## Finding the isotropic strain that gives BN (wurtzite) a chosen width of the top valence band

The aim is to find the isotropic strain that gives BN (wurtzite) a width of the top valence band of 5.96 eV, to within 0.02 eV. Runs with LDA in the unnamed code settle the question. Runs are available only at the following settings: -3, -2.4, -1.8, -1.2, -0.6 and 0 %.

Starting at 0 %, the calculation gives 5.56 eV. A first run at the edge of the range gave too low a value. There is nothing further out to try, so the search moves inward to −1.2 %, which yields 5.75 eV.

The last two runs, joined by a straight line, give an estimate of about −2.53 %. The next run therefore goes to −2.4 %, the nearest available setting, giving 5.95 eV. That is within the tolerance of the target, so the search ends after three runs in total.